## Matching a set band gap among crystals of space group C2/c

Target: a band gap of 2.04 eV, within 0.20 eV, among 12 crystals of space group C2/c. Calculations run one candidate at a time, with PBE in VASP. The candidates, with mean nearest-neighbour distance as known from earlier calculations:

| candidate | mean nearest-neighbour distance (Å) |
|---|---|
| Li5GeP3 | 2.45 |
| CaC2 | 1.70 |
| Pb3TeSe2 | 3.12 |
| Ca3Al2N4 | 2.10 |
| Ca3Ga2N4 | 2.13 |
| Ca3In2N4 | 2.27 |
| CdCoO3 | 1.91 |
| Ru2Mo | 2.66 |
| Na2TaNbO6 | 2.05 |
| K2CO3 | 1.80 |
| Li4B2O5 | 1.59 |
| YMn2O4 | 2.02 |

Guide for the choice: in earlier results for crystals of space group C2/c, mean nearest-neighbour distance and band gap mostly move in opposite directions, a larger mean nearest-neighbour distance with a smaller band gap.

Ca3Al2N4 is calculated first and gives 2.54 eV.

That is too high, so the next candidate should have a larger mean nearest-neighbour distance: Ca3In2N4, with 2.27 Å, which gives 0.84 eV.

The last two results give a linear estimate of about 2.15 Å for the mean nearest-neighbour distance. Among the remaining crystals Ca3Ga2N4 is closest, at 2.13 Å. It gives 1.92 eV.

Found after three runs: this crystal is within the tolerance of the target value.